### Searching among crystals of the CsCl type for a given net spin moment per atom

Which of 13 crystals of the CsCl type has a net spin moment per atom of 0.583 μB, within 0.100 μB? The net spin moment per atom is calculated for one candidate at a time with r2SCAN in VASP 6.6.1. The geometries come from an earlier relaxation with PBEsol.

For each candidate, the density of states near the Fermi level is already known from earlier calculations:

| candidate | DOS within 0.2 eV of the Fermi level (states/eV per atom) |
|---|---|
| CoPt | 0.790 |
| GdCu | 0.779 |
| NiCu | 1.389 |
| GdZn | 0.627 |
| RuRe | 1.299 |
| CoRu | 1.261 |
| MnCo | 0.745 |
| MnPd | 0.495 |
| MnNi | 0.555 |
| FeNi | 1.240 |
| FeRh | 0.768 |
| TmZn | 3.572 |
| CoCu | 0.829 |

In earlier results for crystals of the CsCl type, density of states near the Fermi level and net spin moment per atom have mostly moved in opposite directions, a higher density of states near the Fermi level going with a smaller net spin moment per atom. This helps decide which candidate to try. The calculation for NiCu, the first candidate, gives 0.121 μB. That is too low, so a crystal with a lower density of states near the Fermi level comes next: FeNi, whose density of states near the Fermi level is 1.240 states/eV per atom. It gives 1.866 μB. Too high, so RuRe is tried next, with a higher density of states near the Fermi level of 1.299 states/eV per atom. Its result is 0.525 μB. This is the crystal the search was looking for, found after three runs.